**Adjusting strain along [100] under uniaxial stress to reach a specified transverse strain in HfTi2CN2 (Imm2)**

For HfTi2CN2 (Imm2), the strain along [100] under uniaxial stress is varied until the transverse strain comes to -0.241 %, within 0.020 %. The calculations use PET-MAD-S 1.6 in UPET. Only the settings -1, -0.5, +0.5 and +1 % are available for runs.

Starting at -0.5 % gives 0.128 %. Because a crystal that is stretched in one direction usually shrinks across it, a value that is too high calls for a move toward +1 %. That run gives -0.241 %. This is within the tolerance, and the search ends after two runs.